To find where the volume per atom of MgAl (R-3m) comes to 19.26 Å³, within 0.01 Å³, we vary the strain along [1-100] under uniaxial stress and calculate each setting with PBEsol in VASP 6.6.1. Only the settings 0, +0.5, +1 and +1.5 % are available for calculation.

The first run, at 0 %, gives 19.15 Å³.

The value so far is too low. Since stretching a crystal usually gives it more volume, the next run moves to +1 %, which gives 19.26 Å³. The value falls inside the tolerance around the target, which ends the search after two runs.